Target: a Fermi velocity of 6.927 ×10⁵ m/s for NiS (rock salt), to within 0.010 ×10⁵ m/s. Variable: biaxial strain in the (001) plane. Calculations: WC, Elk. All structures had been relaxed with PBEsol before these calculations. Calculations are available only at -1, -0.5, 0, +0.5 and +1 %.

The search begins at 0 % with a result of 6.989 ×10⁵ m/s. This is too high. The direction of the dependence is not yet known, so a second run is made at +1 %. It gives 6.867 ×10⁵ m/s. A straight line through the last two results puts the target near +0.51 %. At +0.5 %, the nearest setting available, the value is 6.928 ×10⁵ m/s. This meets the target within the tolerance. No further runs were made.

Complete list of runs, in order of execution:

| strain (%) | mean Fermi velocity (×10⁵ m/s) |
|---|---|
| 0 | 6.989 |
| 1 | 6.867 |
| 0.5 | 6.928 |